To find a crystal among 14 crystals of four elements whose longitudinal speed of sound equals 8.3 km/s within 0.2 km/s, we calculated the longitudinal speed of sound candidate by candidate using PET-OMAD-S in UPET.

The following table gives, for each candidate, the volume per atom known from earlier calculations.

| candidate | structure | volume per atom (Å³) |
|---|---|---|
| Al3GaPN3 | P3m1 | 12.70 |
| Mg2AlAgSe4 | I-42m | 25.10 |
| Mg2ZnCd4Se7 | R3m | 26.73 |
| Ga3InB2P6 | P-4m2 | 17.62 |
| Sn2PbSe2S | P3m1 | 26.12 |
| PdPtSiGe | Pm | 15.36 |
| AlIn2Sb2N | I-4m2 | 25.24 |
| LiSiGeN3 | Cm | 10.40 |
| HfTaNb2N4 | P2/m | 10.69 |
| BeHg3SeS3 | R3m | 23.07 |
| K2GeSnSb2 | P3m1 | 33.44 |
| LaYRu6B4 | P6/mmm | 13.09 |
| Hg5Te2Se2S | R3m | 30.35 |
| Al5SbAsP3 | R3m | 22.44 |

Since earlier results for crystals of four elements show that a lower longitudinal speed of sound is mostly found where the volume per atom is larger, the search was directed accordingly. The first candidate, Mg2ZnCd4Se7, gives a longitudinal speed of sound of 3.8 km/s. The value falls short of the target, and we therefore selected LiSiGeN3, whose volume per atom of 10.40 Å³ is smaller. Its calculation gives 8.2 km/s. Its value matches the target of 8.3 km/s within the tolerance, so this is the crystal that was sought.